**Which of the crystals of four elements has the Young's modulus we are after?**

We are looking for a crystal with a Young's modulus of 265 GPa, within 9 GPa, among 10 crystals of four elements. The Young's modulus of each candidate is calculated with PET-MAD-S 1.6+D3(BJ) in UPET, one by one. The table below collects the mean nearest-neighbour distance of each candidate, taken from earlier calculations.

\begin{tabular}{lrr}
\hline
candidate & structure & mean nearest-neighbour distance (Å) \\
\hline
Al2Ga3Sb3As2 & Imm2 & 2.5171 \\
GaCu2BSe4 & I-4 & 2.2009 \\
Li2InBiS4 & C2/m & 2.6322 \\
Cu2WSe2S2 & Fmm2 & 2.2854 \\
SiGe2Pb3C6 & P31m & 2.0006 \\
Al8Te3Se3S2 & Pm & 2.4415 \\
Al3Ga3WO12 & R3 & 1.8817 \\
YSc2InN4 & P2/m & 2.2799 \\
Cd3HgSe2S2 & Pm & 2.5662 \\
In8Te3Se3S2 & Pm & 2.6427 \\
\hline
\end{tabular}

Previous results give us a rule of thumb for crystals of four elements. When their mean nearest-neighbour distance is larger, their Young's modulus is mostly lower, and this guides the choice. The search begins with In8Te3Se3S2, giving 37 GPa. The value lies below the target. A crystal with a smaller mean nearest-neighbour distance should help, so SiGe2Pb3C6 (2.0006 Å) is next, giving 203 GPa. The result is below the target, so we turn to a crystal with a smaller mean nearest-neighbour distance, namely Al3Ga3WO12 (1.8817 Å), which gives 270 GPa. So this is the crystal we set out to find, and it took three runs to get there.